### Al3In2P5 (Imm2): choice of share of P replaced by As for a target lattice parameter a

This entry looks for the share of P replaced by As at which Al3In2P5 (Imm2) has a lattice parameter a of 4.01 Å, within 0.01 Å. The runs use MACE-MPA-0 in MACE 0.3.16. Only 0, 40, 60, 80 and 100 % can be used as settings.

The first calculation is done at 60 %. It gives 4.09 Å. The value lies above the target. A second point is needed. At 0 %, the result is 4.01 Å. That is within the allowed distance from 4.01 Å. The search is complete.